Find the pressure for which the density of CdCu2SnO4 (P-3m1) equals 7.12 g/cm³, within 0.02 g/cm³. The calculations use PET-OMat-S+D3(BJ) and run in UPET 0.3.1. Only the following settings can be computed: 0, 1, 2 and 3 GPa.

Start with 0 GPa. The calculation returns 6.78 g/cm³.

We have a value that is too low. It is known that pressure raises the density. This points to 1 GPa as the next setting. That run gives 6.90 g/cm³.

By a linear estimate, the target is reached at about 2.8 GPa. We take 3 GPa, the nearest setting. The run gives 7.11 g/cm³.

The target of 7.12 g/cm³ is reached within the tolerance. The search ends after three runs.